Target: a volume per atom of 13.69 Å³ (within 0.02 Å³) for FePd (R-3m). The biaxial strain in the (0001) plane is varied and each setting is calculated with MEAM in LAMMPS. The answer is limited to the computed settings, which are -3, -2, -1 and 0 %.

A first calculation at -1 % yields 13.57 Å³. The current result is too low, and stretching a crystal usually gives it more volume. The search therefore moves to 0 %. This gives 13.69 Å³. This satisfies the tolerance. No more settings are tried.